For Be3N2 (R3m), the biaxial strain in the plane normal to [001] is adjusted until the calculated volume per atom lies within 0.04 Å³ of 7.30 Å³. All runs use PBEsol in the unnamed plane-wave code. Runs can be performed at -3.01, -0.58, 0 and +4.96 %, and at no other setting.

Run 1: at -3.01 %, result 6.43 Å³. It is known that stretching a crystal usually gives it more volume. With the present value too low, the next run uses -0.58 % and gives 6.69 Å³.

Assuming a straight line through the last two results, the target lies near +5.12 %. The run is made at the closest available setting, +4.96 %, and gives 7.30 Å³. The result lies within the tolerance, so the search ends here.